**Screening crystals of four elements by formation energy**

Among 15 crystals of four elements, one with a formation energy of −0.596 eV/atom within 0.100 eV/atom is the goal. We compute the formation energy candidate by candidate with PBEsol in VASP. Earlier calculations supply the mean nearest-neighbour distance for all candidates, and the table below lists them.

| candidate | structure | mean nearest-neighbour distance (Å) |
|---|---|---|
| V2SiAs2S2 | P-6m2 | 2.38 |
| Ba2Hg3As2O2 | I4/mmm | 2.62 |
| Ca3HfCrO7 | I4mm | 2.04 |
| AlGaInP3 | Imm2 | 2.40 |
| SrCaSn2O6 | Amm2 | 2.12 |
| Ti2Fe4SnC | P4/mmm | 2.42 |
| Fe2Co4AgSi | R-3m | 2.36 |
| Ba2TiNbO6 | P4/mmm | 2.17 |
| BaTaSbO6 | F-43m | 2.07 |
| Cs2SI3Br3 | R3m | 2.88 |
| Ba3ZrNb2O9 | Cmmm | 2.21 |
| YCu2PS2 | I4/mmm | 2.44 |
| Y3Al4GaO12 | R3 | 1.93 |
| ZnAg2SnTe4 | Ama2 | 2.67 |
| Ti2V2PdSi3 | Pmmm | 2.55 |

The search draws on a trend among crystals of four elements: in earlier results, those with a larger mean nearest-neighbour distance mostly show a higher formation energy. A calculation for Ca3HfCrO7, the first candidate, yields −2.897 eV/atom. That is too low, so the next candidate has a larger mean nearest-neighbour distance: Ti2V2PdSi3, at 2.55 Å. It gives −0.541 eV/atom. This meets the target of −0.596 eV/atom, so this crystal is the one sought.